Dependence of the density of Ba2LaNbO6 (C2/m) on the biaxial strain in the (100) plane

To find the biaxial strain in the (100) plane for which the density of Ba2LaNbO6 (C2/m) is 6.03 g/cm³ (within 0.01 g/cm³), I ran a series of PET-MAD-S 1.6 calculations in UPET 0.3.1. Only -1, 0, +1 and +2 % can be used as settings.

At 0 %, the first calculation yields 6.19 g/cm³. At this point the result was too high. It is known that stretching a crystal usually lowers its density, so the next run used +1 % and gave 6.11 g/cm³. Drawing a straight line through the two most recent results puts the target at roughly +2.0 %. The nearest setting I can use is +2 %. It gives 6.03 g/cm³. This is within the tolerance of the target, so I stopped the search here.